## Selecting from magnesium-doped crystals by substitution energy

We search 9 magnesium-doped crystals for a substitution energy of 1.492 eV. The tolerance is 0.090 eV. Candidates are calculated one after the other with LDA in CP2K. The table lists the distance to the site's neighbours of each candidate, taken from earlier calculations.

\begin{tabular}{lrrr}
\hline
candidate & crystal structure & defect & mean distance to neighbours (Å) \\
\hline
Ga3Sb2As & P3m1 & Mg-doped, cell of 24 atoms & 2.6236 \\
GeSb2Te2S2 & R3m & Mg-doped, cell of 28 atoms & 2.7869 \\
ZnTe & wurtzite & Mg-doped, cell of 36 atoms & 2.7376 \\
AlIn2Sb2As & P3m1 & Mg-doped, +2\% biaxial strain in the (0001) plane, cell of 24 atoms & 2.7318 \\
GaIn2SbAs2 & P3m1 & Mg-doped, cell of 24 atoms & 2.6018 \\
Si5Sn & P3m1 & Mg-doped, cell of 24 atoms & 2.6061 \\
Si5Sn3 & P3m1 & Mg-doped, cell of 32 atoms & 2.6532 \\
MoSe2 & P6\_3/mmc & Mg-doped, cell of 24 atoms & 2.5926 \\
Al6As5P & Pm & Mg-doped, cell of 24 atoms & 2.5224 \\
\hline
\end{tabular}

This trend holds for magnesium-doped crystals in earlier results: a larger distance to the site's neighbours mostly means a lower substitution energy. It guides the next choice.

The first candidate is Mg-doped ZnTe. Its substitution energy comes out at -0.660 eV.

Since this is too low, a crystal with a smaller distance to the site's neighbours is taken next: Mg-doped Si5Sn, with a distance to the site's neighbours of 2.6061 Å, which gives 1.499 eV.

This crystal matches the target of 1.492 eV. No further candidates are needed.